To find the strain along [001] under uniaxial stress that brings the uniaxial stress of AlGaB2N4 (Amm2) to -4.98 GPa (within 0.50 GPa), I ran a series of MACE-MPA-0 calculations in MACE 0.3.16. I can only run the calculations at -2, -1, +1 and +2 %, so the answer has to come from one of those settings.

I started at +1 % and got 2.72 GPa.

The result so far is too high, and more stretching needs more tensile stress. That points to -1 %, and the run there gave -2.53 GPa.

A linear estimate from the last two runs gives roughly -1.9 %, so the next run was at -2 %, the closest I can do, with -5.02 GPa.

Since this is within the tolerance, I ended the search here.